# Which of the films with (110) faces meets the electron affinity requirement

We look for a crystal with an electron affinity of 1.845 eV, within 0.100 eV, among 12 films with (110) faces. Candidates are calculated one at a time with PBE, using Quantum ESPRESSO.

Earlier calculations give the band gap of each candidate, as listed below.

| candidate | crystal structure | film | band gap (eV) |
|---|---|---|---|
| CdTe(110) | – | 12 Å, Te at the surface | 1.23 |
| Na2HgO2(110) | I4/mmm | 9.8 Å | 1.91 |
| AlAs(110) | zinc blende | 6.1 Å | 0.33 |
| ZnSe2(110) | Pa-3 | 6.7 Å | 0.74 |
| CaSe(110) | rock salt | 10.5 Å | 1.71 |
| VNiSi(110) | half-Heusler | 7.8 Å | 0.00 |
| ScN(110) | rock salt | 6.4 Å | 0.99 |
| Ba3ZnP2S(110) | P4/mmm | 16.5 Å | 0.43 |
| Na2Se(110) | antifluorite | 19.4 Å | 1.90 |
| Ca4ZnO5(110) | I4/m | 21.1 Å | 2.27 |
| GaP(110) | zinc blende | 7.8 Å | 1.30 |
| GaAs(110) | zinc blende | 10.2 Å | 0.85 |

In earlier results for films with (110) faces, the band gap and the electron affinity mostly move in opposite directions, so that a larger band gap tends to mean a smaller electron affinity. The candidates are picked with this in mind.

1. The first candidate is CdTe(110), and its electron affinity comes out at 4.039 eV.
2. The result is above the target. We therefore move to a crystal with a larger band gap, namely Ca4ZnO5(110) (2.27 eV), which gives 1.337 eV.
3. A straight line through the last two results puts the target at a band gap of about 2.07 eV. Of the candidates left, Na2HgO2(110) comes nearest, at 1.91 eV, and it gives 2.877 eV.

After three runs, the search ends without a match. The results so far, together with the rule that guided the search, place the wanted crystal at a band gap between 1.91 eV and 2.27 eV. None of the remaining candidates falls in that range. The closest result was that of Ca4ZnO5(110), at 1.337 eV.